Which pressure brings BAs (zinc blende) to the target volume per atom?

We want the pressure that brings the volume per atom of BAs (zinc blende) to 13.37 Å³, allowing 0.05 Å³ either way. Calculations with PET-OMat-S in UPET settle this. The settings we can compute are limited to 0, 3, 6 and 12 GPa.

The first run, at 0 GPa, gives 13.98 Å³. The value so far is too high. Since pressure lowers the volume per atom, the next setting to try is 3 GPa, which gave 13.67 Å³. Drawing a straight line through the last two results puts the target at about 5.9 GPa. We run at 6 GPa, the closest setting available, and get 13.39 Å³. This meets the target of 13.37 Å³ within the tolerance, so no further runs are needed.